This work finds, by EAM calculations with LAMMPS 22 Jul 2025, the pressure for which the density of Nb (bcc) equals 8.736 g/cm³ to within 0.020 g/cm³. Within this study, simulations are restricted to 0, 2, 4, 6 and 8 GPa.

Initially, at 0 GPa, the value is 8.524 g/cm³. At this stage the result is too low. It is known that pressure raises the density. The search therefore moves to 4 GPa, which yields 8.729 g/cm³. Since this matches the target of 8.736 g/cm³ within the tolerance, no further runs are needed.